Goal: among 10 crystals of space group I4_1/amd, find one with a band gap of 0.7 eV, within 0.1 eV. Band gap is calculated one candidate at a time with LDA in Quantum ESPRESSO. Geometry came from a prior PBE relaxation. Mean atomic mass, already available, per candidate:

```
candidate,mean atomic mass (u)
TiO2,27
HfO2,70
SrCu2O2,49
Cu2PbO2,73
NbW,138
ScAgSe2,78
PdO2,46
BaCu2O2,59
CaCrO4,26
CaCu2O2,40
```

Guide for the selection: in earlier results for crystals of space group I4_1/amd, mean atomic masses and band gaps mostly move in opposite directions. Starting point NbW, result 0.0 eV. This lies below the target. A crystal with a lower mean atomic mass is tried next: ScAgSe2, at 78 u. The result is 0.2 eV. Result too low. Next candidate BaCu2O2, mean atomic mass 59 u, lower than before. Result 1.4 eV. From a linear estimate, the target lies at a mean atomic mass of about 70 u. HfO2 has 70 u and yields 4.4 eV. HfO2 goes the wrong way. Mean atomic mass alone does not decide the outcome. Result too high. Next candidate Cu2PbO2, mean atomic mass 73 u, higher than before. Result 0.7 eV. The result is close enough to 0.7 eV, so this crystal is the one. Search finished.